At which strain along [0001] under uniaxial stress does the density of WSiC2 (R3m) come to 8.455 g/cm³, within 0.005 g/cm³? We answer this with PBEsol calculations in VASP 6.6.1. Runs are available at 0, +0.75, +1.5 and +2.25 % and at no other setting.

The first run, at 0 %, gives 8.489 g/cm³.

The value so far is too high. Since stretching a crystal usually lowers its density, the search moves to +1.5 %, which gives 8.420 g/cm³.

From the last two runs, a linear estimate puts the target at about +0.74 %. The run at +0.75 %, the nearest available setting, returns 8.457 g/cm³.

The result lies within the tolerance, which ends the search after three runs.